**Identification of a crystal with a specified mean nearest-neighbour distance among crystals that contain tungsten**

Among 12 crystals that contain tungsten, a crystal is sought whose mean nearest-neighbour distance is 2.62 Å, to within 0.03 Å. For this purpose the mean nearest-neighbour distance is calculated candidate by candidate with r2SCAN+rVV10 using the unnamed plane-wave code.

The following table gives the mean atomic mass of the candidates, which is available before any calculation is made.

```
candidate,structure,mean atomic mass (u)
WMoS4,P-6m2,68.01
NbWTeSe3,P3m1,106.88
Zr2VWO8,Cmmm,45.44
TaW,Cmmm,182.39
NbW2MoTe8,P-6m2,131.44
Li2WPbO6,P4/m,50.09
CrWO6,Pm,41.48
WO2,fluorite,71.95
Rb3W2Cl9,P6_3/mmc,67.37
W2MoTe6,P3m1,136.58
WSeS,P3m1,98.29
WMoTe4,P-6m2,131.70
```

For crystals that contain tungsten, a higher mean atomic mass has mostly been found to go with a larger mean nearest-neighbour distance in earlier results, and the choice of the next candidate is guided accordingly.

The calculation is first performed for W2MoTe6, yielding a mean nearest-neighbour distance of 2.72 Å. Since the value exceeds the target, a candidate with a lower mean atomic mass is chosen, namely WMoTe4 (131.70 u). The calculation yields 2.72 Å. To lower the result, a crystal with a lower mean atomic mass is required, and NbW2MoTe8, with 131.44 u, is selected. It gives 2.74 Å. For NbW2MoTe8, the result departs from the target instead of approaching it. The mean atomic mass therefore cannot be the sole guide, and the search goes on. To lower the result, a crystal with a lower mean atomic mass is required, and WSeS, with 98.29 u, is selected. It gives 2.46 Å. A linear estimate from the last two results puts the target at a mean atomic mass of about 117.23 u. The closest remaining candidate is NbWTeSe3 (106.88 u), for which 2.60 Å is obtained. With this, the crystal that was sought has been found.